# Dependence of the lattice parameter a of Au (bcc) on share of Au replaced by In

Calculations with OFR2, performed in VASP, were used to establish at which share of Au replaced by In the lattice parameter a of Au (bcc) came to 3.242 Å within a tolerance of 0.020 Å. The calculations were restricted to 0, 25, 50, 75 and 100 %, and no other settings were available.

At 50 %, the initial calculation yielded 3.435 Å.

This was higher than the target. A single result did not show in which direction to move, so the calculation was repeated at 0 %, which gave 3.255 Å. As this was within the tolerance, the search stopped at that point.